For Si2GeN4 (Pm), which share of Si replaced by Sn gives a band gap of 2.030 eV, within 0.200 eV? Each run is a PBEsol calculation in GPAW. The set of possible settings is fixed. It consists of 0, 25, 50, 75 and 100 %.

The first run is at 0 %. It gives 3.662 eV. The first run used a setting at one end of the range. Its result was too high. Only settings on one side remain. The next run uses 25 % and gives 2.453 eV.

The step was in the right direction. It was too small. At 50 % the value is 1.687 eV. No setting reaches 2.030 eV within the tolerance. The two neighbouring settings 25 % and 50 % give results on either side of it. Of these, 50 % is closer, with 1.687 eV. Drawing a straight line between the results gives roughly 39 %.

For reference, all runs are shown below in order of execution.

```
share replaced (%),band gap (eV)
0,3.662
25,2.453
50,1.687
```